Which of 11 crystals of space group P4/mmm has a mean nearest-neighbour distance of 2.079 Å, within 0.030 Å? To answer this, the mean nearest-neighbour distance is calculated for one candidate at a time with PBEsol in VASP 6.6.1. For every candidate, the mean atomic mass is known in advance:

| candidate | mean atomic mass (u) |
|---|---|
| LaRu2BiO6 | 65 |
| Sc6CdB2Sb | 53 |
| Ca2HfSnO6 | 47 |
| Ag2PdBr4 | 92 |
| NbAlPb2O6 | 63 |
| K2TaNbO6 | 45 |
| AlTlAs2 | 95 |
| BaSrHfTiO6 | 55 |
| Sr3Hf2TiO9 | 54 |
| HfTiZnPd | 100 |
| Fe7Pd6Pt | 87 |

The choice is guided by earlier results for crystals of space group P4/mmm: within that group, those with a higher mean atomic mass mostly show a larger mean nearest-neighbour distance. The search starts with LaRu2BiO6, which gives 2.119 Å. Since the result exceeds the target, NbAlPb2O6 is chosen next for its lower mean atomic mass of 63 u. Its value is 2.082 Å. The crystal sought has therefore been found, after two runs.